The aim is to find, among 10 crystals that contain phosphorus, one with an effective electron mass of 0.310 mₑ, within 0.040 mₑ. Candidates are calculated one by one with PBE+D3(BJ) in GPAW 26.7.0. From earlier calculations, the band gap is known for every candidate:

<table>
<tr><th>candidate</th><th>structure</th><th>band gap (eV)</th></tr>
<tr><td>SbPF10</td><td>P-1</td><td>4.160</td></tr>
<tr><td>Al3InAs2P2</td><td>P-4m2</td><td>1.296</td></tr>
<tr><td>Al2Ga3As4P</td><td>Cm</td><td>1.228</td></tr>
<tr><td>B2PN</td><td>P-6m2</td><td>0.441</td></tr>
<tr><td>AlIn2As2P</td><td>Cm</td><td>0.682</td></tr>
<tr><td>B4PN3</td><td>P-6m2</td><td>0.300</td></tr>
<tr><td>YPbPI2</td><td>P-6m2</td><td>0.708</td></tr>
<tr><td>AsPN2F4</td><td>Cm</td><td>3.730</td></tr>
<tr><td>Ga3As2P</td><td>Cm</td><td>0.781</td></tr>
<tr><td>LuTlPI</td><td>R3m</td><td>1.578</td></tr>
</table>

For crystals that contain phosphorus, earlier results link a larger band gap to a larger effective electron mass in most cases, which helps pick the next candidate.

The search starts with Ga3As2P, which gives 0.055 mₑ.

That is too low, so the next candidate has a larger band gap: LuTlPI, at 1.578 eV. It gives 0.591 mₑ.

The last two results, joined by a straight line, reach the target at a band gap of about 1.160 eV. Of those left, Al2Ga3As4P (1.228 eV) is closest. It gives 0.081 mₑ.

Linear estimate: a band gap of about 1.385 eV. Nearest remaining candidate: Al3InAs2P2, at 1.296 eV. Result: 0.364 mₑ.

The search ends here without a match. Going by the results so far and the search rule, the wanted crystal should have a band gap between 1.228 eV and 1.296 eV. None of the untried candidates falls in that range. The closest result was that of Al3InAs2P2, at 0.364 mₑ.